At which pressure does the lattice parameter a of CoCu2Ag (P4/mmm) come to 2.6415 Å, give or take 0.0020 Å? We answer this with PBE runs in VASP 6.6.1. The available settings are limited to 0, 2.5, 5 and 7.5 GPa, and the answer must be sought among these.

First run at 2.5 GPa: 2.6536 Å.

With the value too high and knowing that pressure usually shortens the lattice parameters, we step over to 7.5 GPa. That run gives 2.6321 Å.

Drawing a straight line through the last two points puts the target near 5.3 GPa. So next is 5 GPa: 2.6421 Å.

That is within the tolerance, so the search stops here after three runs.

All runs so far, in the order we ran them:

| pressure (GPa) | a (Å) |
|---|---|
| 2.5 | 2.6536 |
| 7.5 | 2.6321 |
| 5 | 2.6421 |